# Which of the crystals of space group Im-3 has the wanted lattice parameter a

Which of these 12 crystals of space group Im-3 has a lattice parameter a of 7.61 Å, within 0.08 Å? The lattice parameter a is calculated with PBE in VASP, one candidate at a time. To guide the choice, the mean atomic mass is known for all candidates:

```
candidate    mean atomic mass (u)
Tb12Mn6Pb                  128.63
TaAl12                      38.83
CaCu3Sn4O12                 44.88
Ni4SnBi12                  168.31
LaFe4P12                    43.18
PrFe4P12                    43.29
ErFe4As12                   75.86
HoNi4Ge12                   74.78
Co4SnSb12                  106.80
LaRu4P12                    53.82
DyNi4P12                    45.23
LaCo4Si12                   41.86
```

Earlier results for crystals of space group Im-3 show that those with a higher mean atomic mass mostly have a larger lattice parameter a, which helps guide the choice.

Starting with DyNi4P12, the calculation gives 7.90 Å. To bring the value down, a crystal with a lower mean atomic mass is needed. TaAl12, with a mean atomic mass of 38.83 u, gives 7.66 Å. That is close enough to 7.61 Å, which makes this the crystal the search was after.